We want the pressure at which Te (P3_121) has a volume per atom of 27.04 Å³, give or take 0.20 Å³. I used PBE+D3(BJ) in VASP to find it. The runs are limited to 0, 2, 4 and 8 GPa.

The first run, at 0 GPa, gives 32.04 Å³. Right now the value is too high. Since pressure lowers the volume per atom, I moved to 2 GPa. The value there is 30.48 Å³. A linear estimate through the last two runs points to about 6.4 GPa. 8 GPa is the nearest setting available, and it gives 27.09 Å³. That result meets the target within the tolerance. No further runs are needed.